Among 13 crystals that contain chlorine, which one has a density of 3.280 g/cm³, within 0.100 g/cm³? CHGNet 0.3.0+D3(BJ) calculations in the chgnet package are run for one candidate at a time.

Candidates and their known mean atomic mass:

```
candidate	mean atomic mass (u)
Cs2ScAgCl6 (P4/mmm)	63
Cs2NaInCl6 (Fm-3m)	62
LaClO (P4/nmm)	63
Rb12IBr10Cl (C2/m)	83
Rb2YAgCl6 (Fm-3m)	58
Cs2NaLaCl6 (Fm-3m)	64
K2BrCl (R-3m)	48
MgZnCl4 (C2/m)	39
TiCl2F2 (Cmmm)	31
Rb2AgSbCl6 (Fm-3m)	61
BeCl2 (Ibam)	27
LuTiClO3 (C2/m)	51
KCl (rock salt)	37
```

Trend for crystals that contain chlorine: higher mean atomic mass, mostly higher density. Used to guide the search.

LaClO is calculated first. It gives 5.495 g/cm³. That is too high. So the next candidate has a lower mean atomic mass: TiCl2F2, with 31 u. It gives 2.256 g/cm³. By a straight line through the two latest results, the target lies near a mean atomic mass of 41 u. MgZnCl4 is closest among the rest, at 39 u, and gives 2.947 g/cm³. A linear estimate from the last two results gives a mean atomic mass of about 43 u. The nearest candidate left is K2BrCl (48 u). Result: 2.443 g/cm³. The rule of thumb fails for K2BrCl. Its result lies further from the target. Other things than the mean atomic mass matter too. Search continues. To raise the result, the next candidate is Rb2YAgCl6, whose mean atomic mass of 58 u is higher. It gives 3.283 g/cm³. This is the crystal searched for. The search ends.